Here 14 crystals of space group R3m that contain arsenic are screened for a density of 5.0 g/cm³, with a tolerance of 0.1 g/cm³, by calculating one candidate after the other with GFN1-xTB in tblite.

The mean atomic mass is already known for every candidate and is listed below.

```
candidate	mean atomic mass (u)
GaIn4As2P3	77
Al2Ga5As6P	63
B5SbAs3P	43
Ga5As4P	68
In5As4P	90
B4As2PN	30
Al8SbAsP6	37
In4As2PN	82
Al8As5P3	43
Al4GaBiAs4	69
AlGa2InAs4	73
Ga2In2SbAs3	89
In4As3P	89
Al2In3As3P2	69
```

For crystals of space group R3m that contain arsenic, earlier results show that the density is mostly higher where the mean atomic mass is higher, so the search follows that trend.

1. The search begins with Ga2In2SbAs3, for which the density is 5.6 g/cm³.
2. As the result lies above the target, the search continues with GaIn4As2P3, where the mean atomic mass is lower at 77 u, and obtains 4.9 g/cm³.

This crystal fits the requirement, so no further candidates need to be checked.